The target is a transverse strain of 0.175 % for ZrO2 (I4_1/amd), with a tolerance of 0.030 %. The strain along [001] under uniaxial stress is varied between runs, each calculated with PBE in SIESTA. At settings other than -1, -0.5, +0.5 and +1 %, no runs could be done.

The first run, at +0.5 %, gives −0.149 %.

It is known that a crystal that is stretched in one direction usually shrinks across it. With the current value too low, the search therefore moves to −0.5 %, where the result is 0.175 %.

This lies within the tolerance, and the search ends after two runs.